For GeO2 (rutile), we seek the pressure that yields a Grüneisen parameter of 1.037 to within 0.010, by means of PBEsol calculations in VASP. Runs are available exclusively at 0, 4, 8 and 12 GPa, and no intermediate settings were examined.

At 12 GPa, the first run returns 1.004. The starting setting lay at the end of the available range and produced a value that was too low. Only settings on one side are thus admissible, and 8 GPa, tested next, gives 1.060. The target of 1.037 is bracketed by the neighbouring settings 8 GPa and 12 GPa, but both results lie outside the tolerance. The best available setting is 8 GPa, which gives 1.060, and a straight-line interpolation puts the target at approximately 9.6 GPa.